We determine the shear strain between [11-20] and [1-100] for which the mean nearest-neighbour distance of Ga2In2TeSe3 (P3m1) equals 2.600 Å within 0.001 Å, and we do so by running PET-OMat-S+D3(BJ) calculations in UPET. Our runs are limited to the settings 0, +1.12, +2.25 and +3.38 %.

The first run, at 0 %, gives 2.610 Å. I start at one end of the range, and the result is too high. This leaves settings on one side only. With +1.12 %, the value becomes 2.606 Å. The last step goes in the right direction but not far enough, so we move on to +3.38 %. This gives 2.600 Å. This meets the target of 2.600 Å within the tolerance, and the search finishes after three runs.